### Selection from crystals of space group P6_3/mmc by longitudinal speed of sound

The search covers 8 crystals of space group P6_3/mmc, with a target longitudinal speed of sound of 4.653 km/s and a tolerance of 0.090 km/s. The longitudinal speed of sound of one candidate at a time is calculated with EAM in LAMMPS. The table below gives the known mean atomic mass of each candidate.

```
candidate  mean atomic mass (u)
Ag3Pt                     129.7
Al                         27.0
Ni2Mo                      71.1
Mg                         24.3
Au                        197.0
Pd                        106.4
TiAg3                      92.9
CoCu3                      62.4
```

In earlier results for crystals of space group P6_3/mmc, the longitudinal speed of sound is mostly lower when the mean atomic mass is higher. This relation is used to select the next candidate.

The calculation for Al, chosen first, gives a longitudinal speed of sound of 6.280 km/s. The result is too high. The next candidate, Pd, has a higher mean atomic mass (106.4 u) and gives 4.657 km/s. Pd meets the target with 4.657 km/s, after two runs.